The aim of this part was to find the share of Mg replaced by Cd at which the density of MgAg (CsCl type) reached 8.164 g/cm³, within 0.200 g/cm³. To answer this, calculations were run with PBEsol in VASP. Calculations could be done only for the settings 0, 25, 50, 75 and 100 %, and no values between or beyond these were available.

I started at 25 %, which gave 7.198 g/cm³. The value was below the target. Since one run could not show the direction, a second run was made at 75 %, which gave 9.128 g/cm³.

A straight line through the last two runs reached the target at about 50 %. The nearest available setting was 50 %, which gave 8.181 g/cm³. This met the target of 8.164 g/cm³ within the tolerance, so the search was complete.